### Looking through crystals that contain chlorine for the required elastic constant C12

I have 13 crystals that contain chlorine to choose from, and I want one with an elastic constant C12 of 10 GPa within 1 GPa. I compute the elastic constant C12 for one candidate at a time, with PET-OMat-S in UPET.

Earlier calculations already provide the formation energy of each candidate. I list these values here.

| candidate | formation energy (eV/atom) |
|---|---|
| La3In4Cl (I4/mcm) | -0.902 |
| Cs2GePbCl6 (P4/mmm) | -1.587 |
| Cs4NbBiCl12 (R-3m) | -1.767 |
| Rb2GaTlCl6 (P4/mmm) | -1.467 |
| BaHfCCl (R3m) | -0.864 |
| Sr2PCl (R-3m) | -1.754 |
| LiCl (rock salt) | -1.964 |
| Cd2SbCl (R-3m) | -0.340 |
| Cs2SnPCl (P-6m2) | -0.838 |
| Co2PCl (P-4m2) | -0.052 |
| In3BrCl2 (P-6m2) | -0.879 |
| Na6MnCl8 (Fm-3m) | -1.833 |
| Ni3Sn2PCl (R3m) | -0.298 |

Among crystals that contain chlorine, earlier results show that a higher formation energy mostly goes with a higher elastic constant C12. I let this guide which candidate to try. I started with Rb2GaTlCl6. Its elastic constant C12 comes out as 13 GPa. Since the result is too high, I moved to Cs2GePbCl6, whose formation energy is lower at -1.587 eV/atom. The result is 10 GPa. This crystal is the one that matches the target of 10 GPa, so the search is complete.